Calculations with Tersoff in LAMMPS 22 Jul 2025 are used to find the biaxial strain in the (001) plane at which the volume per atom of Si7Ge (P-43m) comes to 19.855 Å³, within 0.040 Å³. Runs are possible at -3.6, -2.4, -1.2 and 0 % and at no other settings.

A first run was made at −1.2 %, giving 20.090 Å³. Because stretching a crystal usually gives it more volume, a value that is too high indicates on which side the next setting should lie. The run is therefore made with −2.4 %. It gives 19.843 Å³. This agrees with the target of 19.855 Å³ within the tolerance. The search is therefore completed, after two runs. From interpolation between the runs, exactly 19.855 Å³ is estimated to occur at about −2.34 %.